# Crystals of three elements with a given maximum zone-centre phonon frequency without LO shift

Among 11 crystals of three elements, one with a maximum zone-centre phonon frequency without LO shift of 392 cm⁻¹ within 10 cm⁻¹ is sought. PBE calculations in the unnamed code treat one candidate at a time.

Known bulk modulus of the candidates, from earlier calculations:

```
candidate           bulk modulus (GPa)
CoIrGe2 (P2_1)                  106.94
Sc4InN5 (I4/mmm)                189.03
SrCa2F6 (I4/mmm)                 72.58
Li6BiAs (P4/mmm)                 32.78
RbNiCl3 (P6_3/mmc)               16.21
Al3GaSe6 (R3)                    71.29
MgNi3O4 (Pm-3n)                 193.71
ZnBe3O4 (Amm2)                  167.89
InCu2Ag (P4/mmm)                 99.68
Ge2Sn3C (P3m1)                   55.78
Hf2Mo5N7 (C2/m)                 236.28
```

Within crystals of three elements, earlier data link a higher bulk modulus with a higher maximum zone-centre phonon frequency without LO shift in most cases. This guides the choice, and the rule is not applied beyond crystals of three elements.

ZnBe3O4 comes first and gives 885 cm⁻¹. Above target, so a lower bulk modulus is needed. RbNiCl3, at 16.21 GPa, gives 268 cm⁻¹. A straight line through the last two results puts the target at a bulk modulus of about 46.69 GPa. Ge2Sn3C comes nearest among those left (55.78 GPa) and gives 506 cm⁻¹. By linear estimate from the last two results, the target lies near a bulk modulus of 36.83 GPa. The closest remaining candidate, Li6BiAs at 32.78 GPa, gives 399 cm⁻¹. The value lies within the tolerance, so this crystal is the answer to the search.